## Finding the biaxial strain in the (100) plane at which ZnBeCd2Se4 (Pm) reaches a target band gap

The question: at which biaxial strain in the (100) plane does the band gap of ZnBeCd2Se4 (Pm) reach 2.222 eV, within 0.003 eV? We answer it with mBJ calculations in VASP. The crystal structures were relaxed beforehand with PBE. Runs are possible only at -0.75, 0, +0.75 and +1.5 %.

The first run is at 0 %. It gives 2.184 eV. The value is too low. We do not yet know the direction, so we try +1.5 %. This gives 2.230 eV.

So the answer lies between 0 % and +1.5 %. Next we try +0.75 %. Result: 2.217 eV. No setting meets the target. +0.75 % and +1.5 % are neighbours, and 2.222 eV lies between their results. Neither result is within the tolerance. The closest is +0.75 %, with 2.217 eV. A straight line between the two results reaches 2.222 eV at about +1.04 %.